## Finding the thickness of a film with (010) faces that gives Nb2As3P (Cm) a chosen mean nearest-neighbour distance

In this part I wanted to find out at which thickness of a film with (010) faces the mean nearest-neighbour distance of Nb2As3P (Cm) reaches 2.531 Å, within 0.002 Å. To answer this I ran calculations with r2SCAN in the unnamed code. My calculations are limited to the settings 5, 6.7, 8.3 and 10 Å.

My first run, at 5 Å, gave 2.493 Å.

The starting setting was already at the limit of the range, and the value was too low, so only one direction was left to search. The run with 6.7 Å gave 2.514 Å.

To go further in the same direction, I ran 8.3 Å next and obtained 2.530 Å.

Since this lies within the tolerance, I took it as the final result and stopped.